**Search over pressure for a wanted basal-plane lattice thermal conductivity at 300 K in Na2HgO2 (I4/mmm)**

Goal: the pressure at which Na2HgO2 (I4/mmm) has a basal-plane lattice thermal conductivity at 300 K of 4 W/(m K), within 1 W/(m K). Calculations with PBEsol in VASP. Only 0, 2.5, 5 and 7.5 GPa are available as settings.

Run 1, at 5 GPa, gives 9 W/(m K).

The value is above target. One run does not show which way to go, so 0 GPa is tried next, giving 4 W/(m K). This is within tolerance, and the search ends after two runs.